At which biaxial strain in the (010) plane does the band gap of MgZn2O3 (Cm) come to 1.408 eV, within 0.007 eV? Calculations with PBE, performed in GPAW 26.7.0, are used to answer this. Calculations are available only at the following settings: -1, 0, +1 and +2 %.

The search begins at 0 %, which gives 1.388 eV. With the value too low and only one run available, the correct direction is unknown. A run at −1 % gives 1.407 eV. The result agrees with the target of 1.408 eV within the tolerance, so no further runs are needed.